Calculations with SevenNet-0 in SevenNet were made, one candidate at a time, to find which of 12 germanium-doped crystals had a substitution energy of 2.8 eV within 0.1 eV.

For each candidate the distance to the site's neighbours was known from earlier calculations, as listed in the following table.

```
candidate    crystal structure                                                                defect  mean distance to neighbours (Å)
Al2AsP                   P-3m1                                            Ge-doped, cell of 48 atoms                           2.6986
LaCu2Si2                I4/mmm                                            Ge-doped, cell of 25 atoms                           2.5200
AlGa3In2Sb6               Pmm2                                            Ge-doped, cell of 24 atoms                           2.5587
AlInS3                     R32                                            Ge-doped, cell of 30 atoms                           2.5534
TiAl3               Cu3Au type                                            Ge-doped, cell of 32 atoms                           2.8024
Sc2Al                 P6_3/mmc                                            Ge-doped, cell of 36 atoms                           3.0958
Al3CoAg2                  P3m1                                            Ge-doped, cell of 24 atoms                           2.3818
Li9Al4                    C2/m                                            Ge-doped, cell of 26 atoms                           2.9301
AlNi4As3                 P-6m2                                            Ge-doped, cell of 32 atoms                           2.4031
Li6BiSb                   R-3m  Ge-doped, −0.5% biaxial strain in the (0001) plane, cell of 32 atoms                           2.7167
Al2O3                     R-3c                                            Ge-doped, cell of 40 atoms                           1.9770
GaAlN2                  Pmc2_1                                            Ge-doped, cell of 32 atoms                           1.9149
```

Previous results for germanium-doped crystals indicated that the substitution energy mostly fell as the distance to the site's neighbours rose, those with a larger distance to the site's neighbours having a lower substitution energy. The search followed this. First, Ge-doped Al3CoAg2 was calculated: 0.2 eV. Being too low, the result pointed to a smaller distance to the site's neighbours. Ge-doped GaAlN2 (1.9149 Å) was calculated next and gave 2.8 eV. Its result matched 2.8 eV within the tolerance, which made it the crystal looked for.